For InBr (Cmcm), we look for the biaxial strain in the (010) plane that brings the band gap to 0.45 eV, allowing a deviation of 0.01 eV, and we do so by running LDA calculations in CP2K 2026.2. Here the choice is limited: a run can be performed at -4.5, -3, -1.5 and 0 %, and at no other setting.

At 0 %, the first calculation gives a value of 0.56 eV. The first run was made at one end of the range of settings, and its value came out too high. Only settings on one side of it are left to try, so we turn next to -3 %, which gives 0.35 eV. Fitting a straight line to the last two points, we expect the target at about -1.6 %, so the next run is at -1.5 %, the nearest available setting. It yields 0.45 eV. The result therefore lies close enough to the target of 0.45 eV, and we stop after three runs.

For reference, the runs discussed above are gathered in the following table in the order in which they were made.

| strain (%) | band gap (eV) |
|---|---|
| 0 | 0.56 |
| -3 | 0.35 |
| -1.5 | 0.45 |